Let us find the biaxial strain in the (0001) plane at which GaCuSe2 (P6_3/mmc) reaches a volume per atom of 23.45 Å³, to within 0.10 Å³. We try settings one at a time, calculating each with MACE at the MACE-MPA-0 level. Keep in mind that results can be obtained for -3, -1.5, 0, +1.5 and +3 % only, so those are the settings we can check.

We start at +3 %. The result is 24.58 Å³. The value so far is too high. Since stretching a crystal usually gives it more volume, the next setting should be 0 %. It gives 23.42 Å³. This meets the target of 23.45 Å³ within the tolerance, which took two runs in all. For the record, interpolation between the runs puts exactly 23.45 Å³ at roughly +0.08 %.